Task: among 10 crystals that contain gallium, find one with a density of 5.8 g/cm³, within 0.1 g/cm³. The density is calculated one candidate at a time with rev-vdW-DF2 in Quantum ESPRESSO. The mean atomic mass is already known for every candidate:

```json
[
  {"candidate": "GaAuIN", "structure": "R3m", "mean atomic mass (u)": 101.9},
  {"candidate": "GaTe", "structure": "rock salt", "mean atomic mass (u)": 98.7},
  {"candidate": "Ga4GeTe7", "structure": "P-3m1", "mean atomic mass (u)": 103.7},
  {"candidate": "GaInSe2", "structure": "I4cm", "mean atomic mass (u)": 85.6},
  {"candidate": "GaInSe2", "structure": "P3m1", "mean atomic mass (u)": 85.6},
  {"candidate": "Al2GaB3N6", "structure": "P3m1", "mean atomic mass (u)": 20.0},
  {"candidate": "GaS", "structure": "P6_3/mmc", "mean atomic mass (u)": 50.9},
  {"candidate": "GaGe2BiS5", "structure": "P3m1", "mean atomic mass (u)": 64.9},
  {"candidate": "GaCI", "structure": "P-3m1", "mean atomic mass (u)": 69.5},
  {"candidate": "Ga3B3AsN5", "structure": "P3m1", "mean atomic mass (u)": 32.2}
]
```

In earlier results on crystals that contain gallium, mean atomic masses and densities mostly rise together: a higher mean atomic mass, a higher density. That guides the choice.

GaAuIN comes first, with a density of 8.0 g/cm³. Above target, so GaS is chosen for its lower mean atomic mass of 50.9 u. It yields 3.9 g/cm³. Joining the last two results by a straight line points to a mean atomic mass of roughly 74.5 u. GaCI lies nearest with 69.5 u and yields 5.8 g/cm³. That matches 5.8 g/cm³ within the tolerance, so this is the crystal.